Which of 14 crystals of two elements has a Debye temperature of 427.74 K, to within 10.00 K? Each candidate is calculated in turn with PBE+D3(BJ) in VASP.

For each candidate, the mean atomic mass is known in advance:

```
candidate    structure  mean atomic mass (u)
GaAs          wurtzite                  72.3
LuH2          fluorite                  59.0
InN           wurtzite                  64.4
SnS2             I-42d                  60.9
Sc2Te3            R-3m                  94.5
CsBr         CsCl type                 106.4
TiS2              Pa-3                  37.3
NiTe2             Pa-3                 104.6
InSe         rock salt                  96.9
ZnSe       zinc blende                  72.2
TeSe5               C2                  87.1
ZnSe            P6_222                  72.2
RuSe2             Pa-3                  86.3
BaCl2            P-62m                  69.4
```

Among crystals of two elements, a higher mean atomic mass has mostly gone with a lower Debye temperature in earlier results. The search uses this to pick the next candidate.

TeSe5 is tried first and gives 205.67 K. The value is below the target. The next candidate has a lower mean atomic mass: TiS2, at 37.3 u, which gives 421.49 K. This is the crystal that matches 427.74 K, so the search finishes here.